Aim: the pressure that brings the change in volume per atom of ZrSi2O6 (C222) to −1.4 %, within 0.2 %. Method: r2SCAN in VASP. My calculations are restricted to the settings 1.5, 3, 4.5 and 6 GPa, so I cannot evaluate any value in between.

My first calculation is at 4.5 GPa, with a result of −4.3 %. The value is too low, but I do not yet know the direction. At 3 GPa, I obtain −2.8 %. A straight line through the last two runs reaches the target at about 1.6 GPa. The nearest available setting is 1.5 GPa, which gives −1.4 %. This is within the tolerance, so I stop here.